**The maximum zone-centre phonon frequency without LO shift of ZrN (NiAs type) as a function of the strain along [0001] under uniaxial stress**

At which strain along [0001] under uniaxial stress does the maximum zone-centre phonon frequency without LO shift of ZrN (NiAs type) reach 628.08 cm⁻¹, within 2.00 cm⁻¹? We answer this with PBEsol calculations in Quantum ESPRESSO 7.5. The calculations are limited to a fixed set of settings, namely -1, -0.5, 0, +0.5 and +1 %.

A first calculation at 0 % yields 642.59 cm⁻¹. Since the result is too high and the direction is not yet known, a second run at +1 % is needed. It yields 626.96 cm⁻¹. The result falls within the tolerance, which completes the search in two runs.